### Tuning the band gap of Al2AsP (P-4m2) by shear strain between [001] and [110]

Using PySCF and HSE06, a series of runs was performed on Al2AsP (P-4m2) to locate the shear strain between [001] and [110] at which its band gap equals 2.060 eV within 0.030 eV. All calculations start from structures relaxed with PBE. Calculations are available only at 0, +1.5, +3 and +4.5 %.

The search begins at +4.5 %, where the result is 1.987 eV. With the first run at the outermost setting and its value too low, only settings on the opposite side are left to consider. The next run, at +3 %, gives 2.112 eV. The search ends without a setting that satisfies the tolerance. The target, 2.060 eV, falls between the results for the adjacent settings +3 % and +4.5 %. Of these, +3 % comes closest, giving 2.112 eV. Interpolating linearly, the target would be reached at approximately +3.6 %.